Objective: the biaxial strain in the (110) plane at which Ni5Au3 (I4/mmm) has a mean nearest-neighbour distance of 2.63 Å, to within 0.01 Å. Method: PBE as implemented in VASP 6.6.1. Calculations are available only at the following settings: -3, -2, -1 and 0 %.

Starting at 0 %, the calculation returns 2.65 Å. It is known that stretching a crystal usually moves its atoms apart. As the value so far is too high, the search moves to -2 %, which gives 2.60 Å. The linear estimate is -0.8 %. The nearest setting, -1 %, is calculated next and gives 2.63 Å. This meets the target of 2.63 Å within tolerance, and the search stops.